### Finding the biaxial strain in the (0001) plane that gives MoS2 (P6_3/mmc) the wanted band gap

Which biaxial strain in the (0001) plane gives MoS2 (P6_3/mmc) a band gap of 0.85 eV, within 0.01 eV? Calculations with PBE in FLEUR MaX-R8.1 settle this. The crystal structures used here are relaxed beforehand with PBE+D3(BJ). The workflow accepts only -3, -2, -1 and 0 % as settings, so the answer has to come from this list.

We start at 0 % and get 0.76 eV. We begin at the edge of the range and get a value that is too low. This leaves one direction open, so we continue with -2 % and obtain 0.81 eV.

A straight line through the last two points meets the target at roughly -3.6 %. At -3 %, the nearest setting, we get 0.85 eV. With this result inside the tolerance, the search is complete.